Which of 11 films with (11-20) faces has a density of states near the Fermi level of 0.415 states/eV per atom, within 0.050 states/eV per atom? The density of states near the Fermi level is calculated for one candidate at a time with PBEsol in Quantum ESPRESSO. The following values of mean nearest-neighbour distance come from earlier calculations on the candidates.

| candidate | crystal structure | film | mean nearest-neighbour distance (Å) |
|---|---|---|---|
| LaY(11-20) | WC type | 9.0 Å | 3.5016 |
| TaNbC2(11-20) | P-6m2 | 7.6 Å | 2.1291 |
| Ni2Pd(11-20) | P-3m1 | 6.5 Å | 2.4053 |
| CoNi(11-20) | WC type | 7.4 Å | 2.3710 |
| CuIr(11-20) | WC type | 4.0 Å | 2.4659 |
| HfNbCN(11-20) | P-6m2 | 7.4 Å | 2.0924 |
| TiS(11-20) | WC type | 11.3 Å | 2.4193 |
| TiO(11-20) | WC type | 8.4 Å | 2.0648 |
| PtTeS(11-20) | P3m1 | 9.6 Å | 2.4333 |
| Nb2C(11-20) | CdI2 type | 7.8 Å | 2.1073 |
| WMo2N3(11-20) | P-6m2 | 7.1 Å | 2.0963 |

The choice of candidates is guided by a trend seen in earlier results for films with (11-20) faces: where the mean nearest-neighbour distance is larger, the density of states near the Fermi level is mostly higher as well.

CuIr(11-20) is calculated first, and its density of states near the Fermi level is 1.112 states/eV per atom. The value is too high. We move to a smaller mean nearest-neighbour distance and take HfNbCN(11-20) (2.0924 Å), which gives 0.303 states/eV per atom. A linear estimate from the last two results places the target near a mean nearest-neighbour distance of 2.1441 Å. The closest remaining candidate is TaNbC2(11-20), with 2.1291 Å, which yields 0.409 states/eV per atom. With this the search is complete. This crystal meets the target of 0.415 states/eV per atom within the tolerance.